# Which share of S replaced by Cl brings HgS (zinc blende) to the wanted lattice parameter a?

At which share of S replaced by Cl does the lattice parameter a of HgS (zinc blende) come to 5.9360 Å, within 0.0040 Å? We run PBEsol calculations in CP2K 2026.2 to find out. We restrict the search to 0, 3.7, 6.25 and 12.5 %, since the setup allows runs at these settings only.

The first result is 5.9519 Å, at 6.25 %. This is too high, and one run does not show which way to go, so we make a second run at 0 %. It gives 5.9157 Å. The last two runs define a straight line that meets the target at roughly 3.5 %. We take 3.7 %, the nearest available setting, and obtain 5.9377 Å. The result matches 5.9360 Å within the tolerance, and the search stops after three runs.